# Screening of crystals of space group P4/mmm with respect to net spin moment per atom

For a set of 12 crystals of space group P4/mmm, a candidate with a net spin moment per atom of 0.411 μB, within 0.010 μB, was sought. The calculations were performed with the unnamed code and rVV10, one candidate at a time. Earlier calculations provide the density of states near the Fermi level for every candidate. These values are given below.

| candidate | DOS within 0.2 eV of the Fermi level (states/eV per atom) |
|---|---|
| CsLiCoF4 | 0.65 |
| Al2CoAg | 0.31 |
| Sr2TiRuO6 | 0.35 |
| CoHgPb2O4 | 0.56 |
| Co3BN3 | 0.74 |
| NiCl2 | 1.03 |
| Ca2TiRuO6 | 0.34 |
| TiRuPb2O6 | 0.35 |
| CsLiCuF4 | 0.13 |
| Ba2TiRuO6 | 0.37 |
| CdCoPb2O4 | 0.61 |
| Sr2HfRuO6 | 0.24 |

The choice of the next candidate was based on earlier results for crystals of space group P4/mmm, according to which a higher density of states near the Fermi level is mostly accompanied by a larger net spin moment per atom.

The search was started with Ca2TiRuO6, giving 0.072 μB. A crystal with a higher density of states near the Fermi level was required, since the result was too low. For NiCl2, with 1.03 states/eV per atom, the calculation yielded 0.405 μB. With this value, the crystal sought was found, and no further candidates were examined.